The task is to find the pressure that brings the band gap of SrTi2PbO6 (P4/mmm) to 2.688 eV, within 0.008 eV, using HSE06 in VASP 6.6.1. One thing to keep in mind is that the structures were relaxed beforehand with a different method, r2SCAN. Here the choice is fixed in advance: a run is possible at 0, 5, 10 and 20 GPa and at no other setting.

First we try 0 GPa, which gives 2.706 eV.

Look at where we started: an end of the range, and the value was already too high. Only one direction is left, so we go to 5 GPa, which gives 2.664 eV.

So the search ends without a hit. 0 GPa and 5 GPa are neighbours, and 2.688 eV falls between their results, but neither is within the tolerance. The closer one is 0 GPa, at 2.706 eV. A straight line between the two reaches 2.688 eV at about 2.1 GPa.